## Searching crystals of space group P3m1 that contain sulfur for a target Debye temperature

Using PBEsol in Quantum ESPRESSO, I calculate the Debye temperature of 13 crystals of space group P3m1 that contain sulfur one at a time until one gives 239 K within 5 K.

I list below the mean nearest-neighbour distance of each candidate, as known from earlier calculations.

| candidate | mean nearest-neighbour distance (Å) |
|---|---|
| Mg2HgS3 | 2.4625 |
| ZnCdSeS | 2.4387 |
| Zn2SeS | 2.3527 |
| MgCd2TeS2 | 2.5604 |
| Zn2Cd2SeS3 | 2.4185 |
| Cd4Se3S | 2.5936 |
| Zn2HgS3 | 2.3478 |
| Cd2SeS | 2.5545 |
| MgZnCdS3 | 2.3978 |
| Hg2SeS | 2.5758 |
| CdHgS2 | 2.5335 |
| MgBeCdS3 | 2.2854 |
| Zn3BeS4 | 2.2334 |

I chose candidates with this in mind: among crystals of space group P3m1 that contain sulfur, earlier results show that the Debye temperature is mostly lower where the mean nearest-neighbour distance is larger.

For Zn2Cd2SeS3, the first candidate, I get 253 K.

Since the value is above the target, I choose ZnCdSeS, whose mean nearest-neighbour distance is larger at 2.4387 Å. Its result is 239 K.

This is the crystal I was looking for.